In this search, the setting that changes is the share of Si replaced by Ge, and the goal is a bulk modulus of 72.9 GPa for Si (diamond), within 0.7 GPa. All runs use MACE-MPA-0 in MACE. The calculations can only be carried out at a fixed set of settings, namely 0, 25, 62.5, 87.5 and 100 %.

A first calculation at 25 % yields 79.9 GPa.

Since the result lies above the target and one run says nothing about the trend, a second run follows at 62.5 %. The result is 76.3 GPa.

Following a straight line through the latest two runs leads to roughly 98 %. At 100 %, the closest setting, the value is 73.4 GPa.

With this, the target of 72.9 GPa is met within the tolerance, and no further runs are needed.

The table below lists every run described above, in the order in which it was carried out.

```
share replaced (%)  bulk modulus (GPa)
25                                79.9
62.5                              76.3
100                               73.4
```